### Searching crystals of the CsCl type for a chosen elastic constant C44

The aim is to find, among 15 crystals of the CsCl type, a crystal with an elastic constant C44 of 145.4 GPa, allowing 5.0 GPa. Calculations with PET-OMAD-S in UPET 0.3.1 are done for one candidate after another. As a starting point, the following table gives the mean nearest-neighbour distance of each candidate, taken from earlier calculations.

| candidate | mean nearest-neighbour distance (Å) |
|---|---|
| AlCo | 2.444 |
| YRh | 2.927 |
| ScAl | 2.896 |
| RbCl | 3.366 |
| TiMo | 2.707 |
| AlRu | 2.576 |
| TaMo | 2.767 |
| CsI | 3.899 |
| ScNi | 2.703 |
| CaLa | 3.648 |
| HfRu | 2.777 |
| TiOs | 2.651 |
| LiPb | 3.039 |
| MgAg | 2.841 |
| TiRu | 2.636 |

Earlier results for crystals of the CsCl type show that those with a larger mean nearest-neighbour distance mostly have a lower elastic constant C44. This trend guides the choice among the candidates.

The first candidate is ScNi, and its elastic constant C44 comes out as 54.3 GPa.

That falls short of the target, which points to a smaller mean nearest-neighbour distance. The next candidate is AlRu (2.576 Å), and it yields 123.2 GPa.

A linear estimate from the last two results suggests a mean nearest-neighbour distance near 2.535 Å. The closest remaining candidate is AlCo, with 2.444 Å, which yields 144.9 GPa.

The search thus ends with this crystal, which matches the target of 145.4 GPa within the tolerance. In total it took three runs.